**Identifying crystals of space group Pm-3m with a target density**

Using VASP 6.6.1 at the SCAN level, we calculate the density of 13 crystals of space group Pm-3m one at a time until a value of 5.126 g/cm³, within 0.200 g/cm³, is found.

For each candidate, the mean atomic mass is available in advance and is shown below.

| candidate | mean atomic mass (u) |
|---|---|
| Ga3AlAs4 | 67.0 |
| Ca3SnO | 51.0 |
| Sc3InC | 52.3 |
| ScCd3C | 78.8 |
| Na4Br3Cl | 45.9 |
| Se | 79.0 |
| Sc3GaC | 43.3 |
| Ca4TeS3 | 48.0 |
| Cd4Te3S | 108.1 |
| Si | 28.1 |
| Sc3AlC | 34.8 |
| Hf4CN3 | 96.0 |
| GaAl3As4 | 56.3 |

Among crystals of space group Pm-3m, previous calculations show that a higher mean atomic mass generally accompanies a higher density. The selection is informed by this correlation.

We begin with Cd4Te3S, for which the density is 6.910 g/cm³. As this exceeds the target, a crystal with a lower mean atomic mass is chosen next: Hf4CN3, with 96.0 u, which gives 13.778 g/cm³. Contrary to expectation, Hf4CN3 takes the result further from the target. The mean atomic mass is thus not all that matters, and the search proceeds. With the value too high, a lower mean atomic mass is sought, and Si (28.1 u) is selected. It returns 2.956 g/cm³. Joining the two most recent results with a straight line indicates a mean atomic mass of roughly 41.7 u. Sc3GaC, at 43.3 u, is the closest remaining choice and returns 4.025 g/cm³. From a linear estimate through the last two points, the target should lie at a mean atomic mass of approximately 59.0 u. We therefore calculate GaAl3As4 (56.3 u), the nearest remaining candidate, obtaining 5.102 g/cm³. As this matches the target within the tolerance, the crystal sought has been found and the search terminates.